**Adjusting the biaxial strain in the (0001) plane to reach a target mean nearest-neighbour distance in Zn2Sn3O8 (P6_3mc)**

We look for the biaxial strain in the (0001) plane at which Zn2Sn3O8 (P6_3mc) has a mean nearest-neighbour distance of 2.0155 Å. A result within 0.0010 Å of this counts as a match. All runs use rigid-ion Morse in LAMMPS 22 Jul 2025. It helps to know from the start that runs are possible only at -3, -2, -1 and 0 % and at no setting in between.

The first run, at −3 %, gives 1.9971 Å.

At this point the result is too low. Here a basic fact helps us: stretching a crystal usually moves its atoms apart. Following it, we choose −1 % for the next run and obtain 2.0156 Å. This is close enough to the target of 2.0155 Å, so the search ends after two runs.